The goal is to find, among 13 films with (110) faces, one with an electron affinity of 3.086 eV to within 0.100 eV. We compute the electron affinity candidate by candidate, using HSEsol in VASP. Just so it's clear where the structures come from, they had been relaxed with PBEsol beforehand, not with the method used for these values.

So we start from what earlier calculations give for the band gap of each candidate:

```
candidate      crystal structure                     film  band gap (eV)
LaTaO4(110)                 C2/m                    7.7 Å            5.7
LaTaN2O(110)                Fmmm                   11.2 Å            2.1
GaN(110)                       –   8 Å, Ga at the surface            0.2
MgSiAs2(110)               I-42d                    8.4 Å            1.5
PbS(110)               rock salt                   12.5 Å            1.5
Zn5Te2S3(110)                  –  10 Å, Te at the surface            2.0
InAs(110)                      –   9 Å, As at the surface            1.5
TlCuSe2(110)               I-42d                    4.1 Å            0.9
ZnSnSb2(110)               I-42d                    8.9 Å            0.5
AlN(110)               rock salt                    7.2 Å            1.9
CsKSe(110)          half-Heusler                   14.2 Å            2.4
PbSe(110)              rock salt                    4.3 Å            2.1
InTe(110)                   C2/m                    8.3 Å            0.9
```

Earlier results for films with (110) faces show that those with a larger band gap mostly have a smaller electron affinity, so we use that to choose. We start with InAs(110), whose electron affinity comes out as 3.871 eV. The result exceeds the target, and the search turns to a larger band gap. The choice is CsKSe(110), at 2.4 eV, which yields 1.524 eV. Taking a straight line through the last two results, the target lands at a band gap near 1.8 eV, so we try AlN(110), at 1.9 eV, and get 3.423 eV. From a straight line through the last two results, we'd want a band gap around 2.0 eV. That points to Zn5Te2S3(110) (2.0 eV), with a result of 3.162 eV. So this is the crystal we were looking for.